Question: which of these 8 barium-doped crystals that contain fluorine reaches a maximum gap near the Fermi level of 4.06 eV, within 0.10 eV? I answer it by calculating candidates one by one with PBEsol in VASP.

Here is the change in volume per atom of each candidate as known from earlier calculations.

| candidate | crystal structure | defect | change in volume (%) |
|---|---|---|---|
| KBe2BO3F2 | R32 | Ba-doped, cell of 36 atoms | 3.229 |
| CsKH2F4 | I422 | Ba-doped, cell of 32 atoms | 6.939 |
| CsF | rock salt | Ba-doped, cell of 32 atoms | 1.288 |
| NaF | rock salt | Ba-doped, cell of 32 atoms | 10.462 |
| KNiF3 | cubic perovskite | Ba-doped, cell of 30 atoms | 3.125 |
| CaHF | half-Heusler | Ba-doped, cell of 24 atoms | 6.302 |
| CsCdF3 | cubic perovskite | Ba-doped, cell of 40 atoms | 0.855 |
| KZnF3 | cubic perovskite | Ba-doped, cell of 40 atoms | 3.158 |

Earlier results for barium-doped crystals that contain fluorine show that those with a larger change in volume per atom mostly have a larger maximum gap near the Fermi level. I use this to choose the next candidate. The first candidate is Ba-doped NaF. Its maximum gap near the Fermi level is 5.73 eV. Too high. I move to a smaller change in volume per atom and choose Ba-doped CsKH2F4 (6.939 %), which gives 6.24 eV. This is against the rule of thumb: Ba-doped CsKH2F4 lies further from the target. Other factors besides the change in volume per atom matter, so I keep searching. To bring the value down I need a smaller change in volume per atom, so I calculate Ba-doped KNiF3 (3.125 %) and find 1.19 eV. Linear estimate: a change in volume per atom of about 5.293 %. Among the remaining crystals Ba-doped CaHF is closest, with 6.302 %, and I find 3.99 eV. With this I have found the crystal for the target of 4.06 eV after four runs.